The candidates are 12 crystals that contain tin, and the target is a transverse speed of sound of 4.480 km/s, within 0.100 km/s. Calculations with PET-OMAD-S in UPET treat them one at a time. For each candidate, the mean nearest-neighbour distance is known from earlier calculations and appears in the following table.

| candidate | structure | mean nearest-neighbour distance (Å) |
|---|---|---|
| Si5Ge5Sn2 | Cm | 2.4413 |
| Ge3Sn2Te2Se3 | R3m | 2.8191 |
| Cd2Sn2AsP3 | Pc | 2.5158 |
| SnPb3Te2Se2 | C2/m | 3.0649 |
| IrSn2 | fluorite | 2.7441 |
| Si3GeSnC3 | C2 | 1.9865 |
| TiSn3Te2Se2S4 | C2/m | 2.5770 |
| LiCdSn | P6_3/mmc | 2.9335 |
| Si2Ge3SnN8 | R-3m | 1.8712 |
| Si4Ge4SnC | Imm2 | 2.2989 |
| Mg4Si2GeSnN8 | P1 | 1.8686 |
| Si2SnPbO8 | Cmmm | 1.8464 |

The choice is guided by earlier results for crystals that contain tin: in these, a larger mean nearest-neighbour distance mostly comes with a lower transverse speed of sound. First, Si5Ge5Sn2 is calculated, giving a transverse speed of sound of 2.810 km/s. The next candidate, Si2Ge3SnN8, has a smaller mean nearest-neighbour distance of 1.8712 Å, chosen because the last result was too low. Its result is 5.379 km/s. The last two results, taken along a straight line, suggest a mean nearest-neighbour distance of roughly 2.0707 Å. Among the candidates left, Si3GeSnC3 with 1.9865 Å is the closest match and gives 4.531 km/s. This is the crystal that matches 4.480 km/s, found after three runs.